Which of 9 crystals that contain bromine has a minimum optical phonon frequency of 68.19 cm⁻¹, within 0.70 cm⁻¹? The minimum optical phonon frequency is calculated with PBE+D3(BJ) in SIESTA, one candidate at a time.

Known values of the mean atomic mass for all candidates:

```json
[
  {"candidate": "Rb3BrCl2", "structure": "P-6m2", "mean atomic mass (u)": 68},
  {"candidate": "Cs3BrCl2", "structure": "P-6m2", "mean atomic mass (u)": 92},
  {"candidate": "Li2CuBr3", "structure": "P-3m1", "mean atomic mass (u)": 53},
  {"candidate": "RbK5Br6", "structure": "C2/m", "mean atomic mass (u)": 63},
  {"candidate": "KSr2AsBr2", "structure": "P-6m2", "mean atomic mass (u)": 75},
  {"candidate": "Na2CuBr3", "structure": "P-3m1", "mean atomic mass (u)": 58},
  {"candidate": "Li5BrCl4", "structure": "I4/mmm", "mean atomic mass (u)": 26},
  {"candidate": "CuAg2Br3", "structure": "P-3m1", "mean atomic mass (u)": 86},
  {"candidate": "SbBr3", "structure": "C2/m", "mean atomic mass (u)": 90}
]
```

For crystals that contain bromine, earlier results link a higher mean atomic mass to a lower minimum optical phonon frequency in most cases. The choice of the next candidate follows this trend.

Starting with Na2CuBr3, the result is 54.14 cm⁻¹. To raise the result, a crystal with a lower mean atomic mass is taken: Li5BrCl4 (26 u). Its result is 68.61 cm⁻¹. Its result meets the target of 68.19 cm⁻¹ within the tolerance, and the search among the crystals ends.